Among 12 crystals of three elements, one with a formation energy of −1.103 eV/atom, within 0.100 eV/atom, is sought. The formation energy is obtained with optB88-vdW in SIESTA, one candidate per run. For each candidate, the mean nearest-neighbour distance from earlier calculations is given below.

| candidate | mean nearest-neighbour distance (Å) |
|---|---|
| MgTiO3 (C2/c) | 1.853 |
| BiVO4 (I4_1/amd) | 1.849 |
| Co2NiRu (P4/mmm) | 2.538 |
| TiSi2O6 (C222) | 1.658 |
| NiCu2Ag (I4/mmm) | 2.621 |
| Cd2AsI (R3m) | 2.691 |
| AlB2N3 (Fmm2) | 1.529 |
| TaNbIr2 (P4/mmm) | 2.805 |
| Mg7Se3S4 (R3m) | 2.507 |
| Zn6Se5S (R3) | 2.445 |
| Zn2GeO4 (Cmmm) | 1.925 |
| Al5As3P2 (R3m) | 2.434 |

Among crystals of three elements, a larger mean nearest-neighbour distance has mostly gone with a higher formation energy in earlier results. The choice of candidates follows this trend. The first calculation, for BiVO4, yields a formation energy of −2.203 eV/atom. The result is too low, so the next candidate has a larger mean nearest-neighbour distance: Al5As3P2, at 2.434 Å. It gives −0.675 eV/atom. Since the value is above the target, a crystal with a smaller mean nearest-neighbour distance is chosen next. This is Zn2GeO4 (1.925 Å), which gives −1.618 eV/atom. Result of the search: no match. To meet the target of −1.103 eV/atom, the wanted crystal should have a mean nearest-neighbour distance between 1.925 Å and 2.434 Å, judging from the computed values and the rule used to choose candidates. No untried candidate lies in this range. The best result was −0.675 eV/atom, for Al5As3P2.